Protocol: selecting one of the crystals of four elements by its effective electron mass

Using VASP 6.6.1 with LDA, I determine which of 12 crystals of four elements has an effective electron mass of 0.48 mₑ, to within 0.01 mₑ, by calculating one candidate after another.

Earlier calculations give the following band gap for the candidates.

```
candidate   structure  band gap (eV)
La2ScAlO6      P4/mmm          2.816
YSc2InN4       I4/mmm          0.524
Sr2ZrPbO6       Fm-3m          2.758
NaAg2PS4        P-42c          1.316
Zn2Al3GaO8         Cm          2.469
Li2ZrMoO6         R-3          2.106
Sr2CaZr3O9       Cmmm          3.254
Ge4SN4O            Cm          2.671
TaNbAl2O8       I-4m2          3.338
BaCaZr2O6       Fm-3m          3.188
Al2BAsP2         P3m1          0.464
ScTaGe2O6       Fm-3m          1.675
```

For crystals of four elements, earlier results show the band gap and the effective electron mass mostly rising together: a larger band gap, a larger effective electron mass. I choose the candidates with this in mind.

I begin with Zn2Al3GaO8 and obtain an effective electron mass of 0.32 mₑ.

Too low. The next candidate has a larger band gap: Sr2ZrPbO6 (2.758 eV). The result is 0.38 mₑ.

A straight line through the last two results puts the target at a band gap of about 3.240 eV. Among the remaining candidates, Sr2CaZr3O9 comes nearest (3.254 eV). It gives 0.49 mₑ.

The result is close enough to 0.48 mₑ, so this crystal is my answer.